Question: which biaxial strain in the (100) plane brings the minimum direct gap of BeO (P4_2/mnm) to 7.07 eV, within 0.02 eV? Method: PBEsol in Quantum ESPRESSO. Only 0, +1, +2 and +3 % can be used as settings.

The search starts at 0 %. The result there is 7.21 eV. The search began at the end of the range. That first value was too high. So the remaining settings all lie on one side. Next comes +2 %, which gives 6.91 eV. A linear estimate from the last two runs puts the target near +0.9 %. The run is made at +1 %, the closest available setting. The result is 7.08 eV. The result meets the target within the tolerance. No further runs are needed.